**Searching point defects in crystals that contain gallium for a target maximum gap near the Fermi level**

Which of these 12 point defects in crystals that contain gallium reaches a maximum gap near the Fermi level of 3.262 eV, to within 0.100 eV? To find out, we run r2SCAN calculations in the unnamed code, one crystal after another. Each candidate's distance to the site's neighbours is known from previous calculations and is listed below.

```
candidate   crystal structure                      defect  mean distance to neighbours (Å)
Al3Ga4Sb7                 R3m  Mg-doped, cell of 42 atoms                           2.7614
AlGa3P2N2                  Cm   C-doped, cell of 32 atoms                           1.9888
AlGaO3                    R3c                    12.5% Si                           1.8240
Al5GaN6                  P3m1   C-doped, cell of 48 atoms                           1.9557
Sr2TaGaO6                I4/m   F-doped, cell of 30 atoms                           2.1480
GaN               zinc blende  As-doped, cell of 32 atoms                           2.1172
GaAgTe2                 I-42d  Hg-doped, cell of 32 atoms                           2.8107
Ga2O3                    Ia-3   H-doped, cell of 40 atoms                           2.1133
Sc3Ga2InN6               P3m1   S-doped, cell of 48 atoms                           2.3880
Ga2Te3                 I4_1md  Si-doped, cell of 30 atoms                           2.6087
GaCuHg2S4                 I-4                      10% Ag                           2.5438
AlGa5N6                  P3m1  Pb-doped, cell of 48 atoms                           2.2051
```

In earlier results for point defects in crystals that contain gallium, the maximum gap near the Fermi level was mostly smaller where the distance to the site's neighbours was larger. We use that to pick the next candidate.

The first candidate is Pb-doped AlGa5N6, and its maximum gap near the Fermi level comes out at 1.618 eV. That is too low, so we move to a crystal with a smaller distance to the site's neighbours: AlGaO3 with 12.5% Si, at 1.8240 Å. It gives 4.473 eV. A straight line through the last two results puts the target at a distance to the site's neighbours of about 1.9857 Å. Of the candidates left, C-doped AlGa3P2N2 comes nearest with 1.9888 Å, and it gives 0.628 eV. From the last two results, a linear estimate gives a distance to the site's neighbours of about 1.8759 Å. C-doped Al5GaN6, at 1.9557 Å, is the closest remaining candidate, and the calculation gives 3.344 eV. That matches 3.262 eV within the tolerance, so this crystal is the one, found after four runs.